This section finds the pressure that gives HfTi3Se8 (C2/m) a change in volume per atom of -0.74 %. The tolerance is 0.10 %. PBEsol calculations in VASP are used. The choice of setting is limited to 0.5, 1, 1.5 and 2 GPa.

The first run, at 1.5 GPa, gives -2.23 %.

The result falls short of the target. With one point the direction is unknown, so we try 0.5 GPa, which gives -0.78 %. This value is within the tolerance of the target. The search took two runs in total.